# Which of the crystals that contain iron has the wanted mean nearest-neighbour distance

The task is to find, among 9 crystals that contain iron, a crystal with a mean nearest-neighbour distance of 2.5139 Å, to within 0.0040 Å. Each candidate is calculated separately with PBEsol in VASP 6.6.1.

The mean atomic mass needs no new calculation. Its values for all candidates are:

```
candidate           mean atomic mass (u)
FeCo2Ni5 (Pm)                         58
Mn2Fe5Co (C2/m)                       56
Fe13Ge3 (Pm-3m)                       59
ZrGa2Fe2 (I4/mmm)                     68
Mn3FeNi3Pt (P-4m2)                    74
CrFeCu2Sb2 (P4mm)                     80
FeCo5 (P2/m)                          58
MnFe14Co (Cmmm)                       56
MnFe (R-3m)                           55
```

Earlier results for crystals that contain iron suggest a rule. Those with a higher mean atomic mass mostly show a larger mean nearest-neighbour distance, and this steers the choice.

The search begins with FeCo2Ni5, which gives 2.4402 Å.

The value is too low. ZrGa2Fe2, with a higher mean atomic mass of 68 u, comes next and gives 2.4889 Å.

A straight line through the last two results puts the target at a mean atomic mass of about 73 u. Of those left, Mn3FeNi3Pt comes nearest (74 u), and it gives 2.5154 Å.

This crystal meets the target of 2.5139 Å, and the search stops here.